Runs with LDA in GPAW are used to find a crystal with a bulk modulus of 105 GPa, within 4 GPa. There are 10 crystals that contain silver to choose from, and they are calculated one at a time.

The following table gives the formation energy of each candidate. The values come from earlier calculations.

| candidate | structure | formation energy (eV/atom) |
|---|---|---|
| MgAgPdSn | F-43m | -0.43 |
| ScGaAg2 | Heusler | -0.37 |
| Ag3Au | Cu3Au type | -0.05 |
| MgZnAg2 | Heusler | -0.18 |
| LiAgS | Cmcm | -0.66 |
| Ag3Bi | Cu3Au type | 0.09 |
| Cd2AgAu | Heusler | -0.16 |
| TaAg3 | Cu3Au type | 0.62 |
| BeGaAgS3 | P-1 | -0.65 |
| YAg2Sn | Heusler | -0.44 |

The choice of candidates is guided by earlier results. For crystals that contain silver, those with a higher formation energy mostly have a higher bulk modulus.

The search starts with TaAg3. The result is 162 GPa. The value is above the target. The next candidate should have a lower formation energy. Ag3Bi has 0.09 eV/atom, and it gives 104 GPa. The tolerance is met. The search ends after two runs.